Reaching a chosen minimum direct gap in Al2GaAs2P (I-4m2) by adjusting biaxial strain in the (001) plane

Calculations with PBE0@PBE in GPAW 26.7.0 are used to determine the biaxial strain in the (001) plane at which the minimum direct gap of Al2GaAs2P (I-4m2) comes to 2.368 eV, within a tolerance of 0.020 eV. Before these calculations, the crystal structures had been relaxed with a different method, namely PBE. The calculations, however, can only be carried out at 0, +1, +2 and +3 %, and at no other settings.

The first run, at 0 %, gives 2.679 eV.

An extreme setting was used for the first run, and the value it produced is too high. This leaves settings on one side only, and the natural next step is +2 %. That run gives 2.366 eV.

This meets the target of 2.368 eV within the tolerance, and so the search is finished.

The runs, interpolated, put the setting for exactly 2.368 eV at approximately +1.99 %.